The target is a density of states at the Fermi level of 0.52 states/eV per atom, within 0.04 states/eV per atom, among 12 crystals of three elements. Each candidate is calculated in turn with r2SCAN+SOC, using the unnamed plane-wave code. All structures were first relaxed with PBEsol. The table lists the candidates with their known mean atomic masses.

| candidate | mean atomic mass (u) |
|---|---|
| Pt2SiGe (Pmn2_1) | 122.7 |
| CdCu3O4 (Pm) | 45.9 |
| HfTiSi2 (P2_1/m) | 70.6 |
| K2WCl6 (Fm-3m) | 52.7 |
| Zn2SbI (P-6m2) | 94.9 |
| ZrTiGe (Cmcm) | 70.6 |
| HfTiGe2 (P2_1/m) | 92.9 |
| TaNbN2 (P-6m2) | 75.5 |
| YAl2Si2 (P-3m1) | 39.8 |
| Ga2BiSb (R3m) | 117.5 |
| Al2BiP (R-3m) | 73.5 |
| Zn2AsI (P-6m2) | 83.1 |

In earlier results for crystals of three elements, crystals whose mean atomic mass is higher mostly had a lower density of states at the Fermi level. The search follows this rule within the family.

For Al2BiP, the first candidate, the calculation gives 0.38 states/eV per atom. Since the result falls short of the target, HfTiSi2 follows, its mean atomic mass being lower at 70.6 u. The result is 0.20 states/eV per atom. Contrary to the rule of thumb, HfTiSi2 lands further from the target. Other factors besides mean atomic mass play a part. With the result too low, CdCu3O4 is chosen for its lower mean atomic mass of 45.9 u. It returns 0.54 states/eV per atom. The search ends here, since this crystal meets the target of 0.52 states/eV per atom.